The question here is which of 8 crystals of space group I-4m2 has a minimum direct gap of 1.332 eV, within 0.200 eV. We calculate the minimum direct gap one candidate at a time, with GLLB-SC in GPAW. The geometries going into these calculations come from a prior relaxation with PBE.

We already have the mean atomic mass of all candidates. Here it is:

| candidate | mean atomic mass (u) |
|---|---|
| ZrSiO4 | 31 |
| AlGa2As3 | 65 |
| Si5Ge | 36 |
| AlGa2P3 | 43 |
| Zn2CdS3 | 57 |
| AlGa2N3 | 35 |
| ZrHfTiSiO8 | 39 |
| GaIn2P3 | 65 |

Among crystals of space group I-4m2, a higher mean atomic mass has mostly gone with a smaller minimum direct gap in earlier results, and the search uses this to choose candidates. To begin, we calculate Zn2CdS3 and obtain 2.863 eV. We need to come down, so we try AlGa2As3, whose mean atomic mass of 65 u is higher. The calculation gives 1.273 eV. Since the value is within the tolerance, this is the crystal the search was meant to find.